Among 17 crystals of space group Amm2, one with a density of 4.2 g/cm³, within 0.3 g/cm³, is sought. Calculations use PET-OMat-S in UPET 0.3.1, one candidate per run. Candidates and their mean atomic mass, known beforehand:

| candidate | mean atomic mass (u) |
|---|---|
| Al2GaIn5P8 | 59.10 |
| Ni2Ru | 72.82 |
| Ti5NiGeSn | 61.17 |
| Mg14AlGa | 27.31 |
| Si2Ge3Sn2C | 65.44 |
| MgCd2HgTe4 | 120.01 |
| Co3Cu3Bi2 | 98.17 |
| Li4PC2N3 | 12.48 |
| Mo2SiGe3 | 72.98 |
| AuBiS2 | 117.52 |
| Zr2HfTiN2 | 72.80 |
| La2CdPb | 149.36 |
| SiC7 | 14.02 |
| VSn2SbO6 | 50.61 |
| AlB3P4 | 22.91 |
| Al4Sb3N | 60.90 |
| Si6GeSn | 44.98 |

The choice is guided by earlier results for crystals of space group Amm2: where the mean atomic mass is higher, the density is mostly higher as well. First run: Si6GeSn, giving 3.3 g/cm³. To raise the value, Al2GaIn5P8 (mean atomic mass 59.10 u, so higher) is tried: 4.1 g/cm³. This is close enough to 4.2 g/cm³. The crystal sought has been found after two runs.